### Tuning the density of KLaNb2O6 (P4/mmm) through the biaxial strain in the (100) plane

The target for KLaNb2O6 (P4/mmm) is a density of 5.81 g/cm³, within 0.01 g/cm³. The setting to find is the biaxial strain in the (100) plane, and PBE calculations in VASP are used for it. Calculations can be done at -1, -0.5, 0, +0.5 and +1 % and at no other setting.

The search begins at 0 %, with a result of 5.73 g/cm³. We are too low at the moment. Since stretching a crystal usually lowers its density, -1 % is the sensible next step. It comes out at 5.81 g/cm³. Good enough. The search is finished.